At which share of Ge replaced by C does the mean nearest-neighbour distance of SiGe (zinc blende) reach 2.128 Å, within 0.030 Å? Calculations with LDA in VASP 6.6.1 answer this. Calculations are available only at the following settings: 0, 25, 50, 75 and 100 %.

We start at 50 % and obtain 2.052 Å. The result is too low, but one run says nothing about the direction. A second run at 25 % gives 2.136 Å. This lies close enough to the target, and we stop here.